For GeSn (zinc blende), we look for the share of Ge replaced by P at which the lattice parameter a comes to 6.090 Å, allowing 0.001 Å either way. We use GFN1-xTB in tblite 0.8.0 for each calculation. One practical point before we go on: calculations can be done only at 0, 6.25, 12.5 and 25 %.

We start at 0 % and get 6.093 Å.
Here is what we know so far: the first run used the end of the range, and its value is too high. The remaining settings all lie on one side of it. Trying 12.5 % next, we get 6.085 Å.
If we draw a straight line through the last two results, it hits the target at about 4.7 %. We run the nearest available setting, 6.25 %, and get 6.090 Å.
This result is within the tolerance, and we are done after three runs.